This exercise finds the pressure giving MgCdNF (P3m1) a lattice parameter c of 5.669 Å, within 0.006 Å. All runs are MACE-MPA-0 calculations in MACE 0.3.16. The choice of settings is limited to 0, 1.5, 3 and 6 GPa.

We start at 1.5 GPa and obtain 5.759 Å. It is known that pressure usually shortens the lattice parameters. The value so far is too high, so the next run uses 3 GPa, with a result of 5.726 Å.

A straight line through the last two runs reaches the target at about 5.6 GPa. The nearest available setting is 6 GPa, which gives 5.672 Å. The result lies within the tolerance, and the target of 5.669 Å is met after three runs.